Using PET-OMat-S+D3(BJ) in UPET 0.3.1, we will search for the biaxial strain in the (0001) plane at which the density of WS2 (P6_3/mmc) comes to 8.04 g/cm³, allowing a deviation of 0.02 g/cm³. Before you choose, check which settings are available. The calculations exist only for -2, -1, 0, +1 and +2 %.

Our first try is at 0 %, and it gives 7.78 g/cm³. So far the value is too low. Since stretching a crystal usually lowers its density, the next setting should lie on the side this points to, so we try -1 %. It gives 7.91 g/cm³.

From the last two runs, a linear estimate puts the target at roughly -2.0 %. We take -2 %, the nearest available setting, and obtain 8.03 g/cm³. We are now within the tolerance, which ends the search after three runs.